The question here is the number of layers at which the electron affinity of PbBr2 (R-3m) comes to 4.74 eV, within 0.01 eV. It is answered by calculations with LDA in Quantum ESPRESSO. The crystal structures had been relaxed beforehand with rVV10. Calculations can be done at 1, 2, 3 and 5 layers and at no other setting.

The search begins at 1 layer, with a result of 4.63 eV. A value that is too low at the outermost setting leaves a single direction open. The search therefore continues with 3 layers and obtains 4.72 eV.

The last change went the right way without reaching the target. Continuing to 5 layers gives 4.74 eV. With this value the target of 4.74 eV is met, and no further run is needed.